The question for Sc5Al3N8 (R-3m) is at which pressure its mean nearest-neighbour distance reaches 2.120 Å, within 0.002 Å. We answer it with PBEsol calculations in VASP. We can run the calculations at 0, 4, 8 and 12 GPa and at no other settings.

Our first run is at 0 GPa. It comes out at 2.144 Å. So far the result is too high. We know that pressure usually brings the atoms closer together, so that points to 4 GPa as the next setting. It gives 2.132 Å. A straight line through the last two runs reaches the target at about 8.0 GPa. The nearest available setting is 8 GPa, which gives 2.120 Å. Good enough: it is inside the tolerance band around 2.120 Å, so no further runs are needed.

For reference, here are all the runs described above, in the order they were made:

```
pressure (GPa),mean nearest-neighbour distance (Å)
0,2.144
4,2.132
8,2.120
```